Question: at which share of P replaced by Sb does the volume per atom of BP (zinc blende) reach 14.5 Å³, within 0.3 Å³? Answered with PBE+D4 calculations in CP2K 2026.2. Runs are limited to 0, 25, 50, 75 and 100 %.

First run at 25 %: 12.8 Å³.
Too low. One run does not show which way to go, so a second run is made at 75 %: 16.1 Å³.
A straight line through the last two runs reaches the target at about 51 %. Nearest available setting: 50 %, giving 14.4 Å³.
That is near enough to 14.5 Å³, so the search ends after three runs.